One candidate at a time, PBEsol runs in GPAW 26.7.0 look for a crystal among 12 crystals that contain germanium with a band gap of 3.818 eV, within 0.100 eV. Before these calculations, the crystal structures had been relaxed with LDA.

The table gives the known mean atomic mass for every candidate.

```
candidate   structure  mean atomic mass (u)
ZrSiGe2O8        C2/m                 32.71
AlSiGeO6           P2                 24.85
SiGeO4         I4_1md                 27.45
Li8GeO6        P6_3cm                 14.94
ZrHfGe2O6      P4/mmm                 51.10
FeSiGeO6           P2                 28.06
Ge2SiN4        P2_1/m                 32.77
LiGe3P3        Pmc2_1                 45.39
Al2PdGe2        P-3m1                 61.13
ZrSiGe2Se8       C2/m                 74.69
In2Cd3GeO8         Cm                 54.82
ScGeSbTe4       I-4m2                107.11
```

For crystals that contain germanium, earlier results suggest that the band gap is mostly smaller where the mean atomic mass is higher, so the choice follows the mean atomic mass. First candidate: ZrHfGe2O6, with a band gap of 1.419 eV. Since the result falls short of the target, the next candidate is chosen with a lower mean atomic mass. This is Li8GeO6, with a mean atomic mass of 14.94 u, and its calculation yields 3.860 eV. The result meets the target of 3.818 eV, which ends the search with this crystal.